# KSnAs (P6_3mc): surface energy against thickness of a film with (10-10) faces

Aim: find the thickness of a film with (10-10) faces at which KSnAs (P6_3mc) has a surface energy of 0.576 J/m² (tolerance 0.010 J/m²). Method: r2SCAN, run in VASP. Only 3.6, 7.1, 10.7 and 14.2 Å can be run, and nothing else is available.

First run at 10.7 Å: 0.635 J/m². Since the value is too high and one run cannot show the trend, a run at 3.6 Å follows. It gives 0.441 J/m². Between 3.6 Å and 10.7 Å the target must be crossed, so 7.1 Å next. Result: 0.581 J/m². This is close enough to 0.576 J/m², so the search ends here, after three runs.